For MgInNi2 (I4/mmm), which share of Ni replaced by Li gives a volume per atom of 18.95 Å³, within 0.20 Å³? I find out by running PBE calculations in VASP. For this exercise, runs are possible at 0, 25, 50, 75 and 100 % only.

I begin with 0 %, which yields 14.83 Å³. My first run already used a setting at one end of the range, and its value came out too low. That leaves only settings on one side, so I try 50 % next. It gives 15.98 Å³. The direction is right but the step was not large enough. I continue to 75 % and obtain 17.34 Å³. I keep going the same way, to 100 %, since the last step was right but too short. It yields 18.90 Å³. Close enough: the search finishes here, after four runs in total.